**The biaxial strain in the (10-10) plane that brings LaYO3 (P3m1) to a chosen volume per atom**

The volume per atom of LaYO3 (P3m1) should come to 14.74 Å³, within 0.01 Å³. The question is which biaxial strain in the (10-10) plane achieves this, and WC calculations in SIESTA settle it. The calculations could be run only at 0, +0.75, +1.5 and +2.25 %.

The first run, at +1.5 %, gives 14.93 Å³. A known effect guides the next step: stretching a crystal usually gives it more volume. The value so far is too high. So the search moves to +0.75 %. That run gives 14.84 Å³. A straight line through the last two runs reaches the target at about −0.08 %. The nearest available setting is 0 %, which gives 14.74 Å³. It lies within the tolerance of the target. No further run is needed.